We seek the pressure at which Al4CuRh (P4/mmm) attains a change in volume per atom of -8.698 % to within 0.300 %, determining it through PBEsol calculations in CP2K 2026.2. Because runs can be performed only at 3, 6, 9 and 12 GPa, the discussion that follows is confined to these settings.

The opening run is made at 9 GPa and returns -6.955 %. Being too high, the value calls for a second run to find the direction, and at 3 GPa this yields -2.631 %. A linear estimate based on the two latest runs gives roughly 11.4 GPa, and the calculation at the closest available setting, 12 GPa, returns -8.770 %. This lies within the tolerance, and the search ended there.